Which share of Se replaced by S gives TaMoSe4 (single layer) the wanted mean nearest-neighbour distance

The task was to set the share of Se replaced by S so that TaMoSe4 (single layer) had a mean nearest-neighbour distance of 2.5424 Å, within 0.0060 Å. Calculations with PBEsol in GPAW answered it. The answer had to come from runs at 0, 25, 50, 75 and 100 %. Those were the only settings allowed.

The first run was at 50 %. It gave 2.4531 Å. The result fell short. We needed a second point, so we ran at 100 %. The value was 2.4147 Å. The step led away from the target. On the other side, at 25 %, we got 2.4725 Å. The last step went the right way but not far enough. The next run was at 0 %. It gave 2.5435 Å. The result was close enough to the target of 2.5424 Å. The search ended after four runs.

The runs were as follows, in order.

```
share replaced (%),mean nearest-neighbour distance (Å)
50,2.4531
100,2.4147
25,2.4725
0,2.5435
```